This search varies the strain along [1-100] under uniaxial stress for Nb2W2SeS7 (P3m1). The target is a uniaxial stress of −4.497 GPa, give or take 0.600 GPa. The calculations use PBE+D3(BJ) in VASP. The settings available for runs are -3, -1.5, +1.5 and +3 %, and no others.

First run: at +3 %, the value is 5.522 GPa. The current value is too high. The next setting follows from physics, because more stretching needs more tensile stress. We choose +1.5 %. It yields 2.884 GPa.

A straight line through the last two runs reaches the target at about −2.7 %. The nearest available setting is −3 %. It gives −5.673 GPa. The results at −3 % and +1.5 % bracket the target. So we try −1.5 %, which lies between them. The result is −2.735 GPa. The search ends without a match. Settings −3 % and −1.5 % are neighbours, and −4.497 GPa falls between their results. Neither lies within the tolerance. Closest is −3 %, which gives −5.673 GPa. Interpolating between the two results gives about −2.4 %.